**Searching crystals of four elements for a given maximum zone-centre phonon frequency without LO shift**

Exercise: which of 11 crystals of four elements has a maximum zone-centre phonon frequency without LO shift of 729.46 cm⁻¹, within 20.00 cm⁻¹? The maximum zone-centre phonon frequency without LO shift is calculated with HSE06 in the unnamed code, one candidate at a time.

The table below lists the mean atomic mass of each candidate, known in advance.

| candidate | structure | mean atomic mass (u) |
|---|---|---|
| HfZnCu2S4 | I-42m | 62 |
| Al2TeSeS | Cc | 59 |
| CdSnAsP | R3m | 84 |
| SrMoTeO6 | P312 | 45 |
| NaGa2AgTe4 | I-4 | 98 |
| KBaTa2O6 | Fm-3m | 63 |
| KSrNb2O6 | P4/mmm | 41 |
| Zn2InCuS4 | I-42m | 55 |
| Ba6SiGeO2 | P4/mmm | 96 |
| GaInCu2S4 | I-4 | 55 |
| ZnBiAsSe | R3m | 107 |

For crystals of four elements, earlier results show that those with a higher mean atomic mass mostly have a lower maximum zone-centre phonon frequency without LO shift, so the choice follows mean atomic mass.

1. First, HfZnCu2S4. Its maximum zone-centre phonon frequency without LO shift comes out as 373.03 cm⁻¹.
2. To bring the value up, we choose a lower mean atomic mass. KSrNb2O6 has 41 u and gives 755.20 cm⁻¹.
3. The last two results, on a straight line, meet the target at a mean atomic mass of about 42 u. Nearest among those left: SrMoTeO6, 45 u, giving 727.36 cm⁻¹.

This is the one looked for. It agrees with 729.46 cm⁻¹ within the tolerance.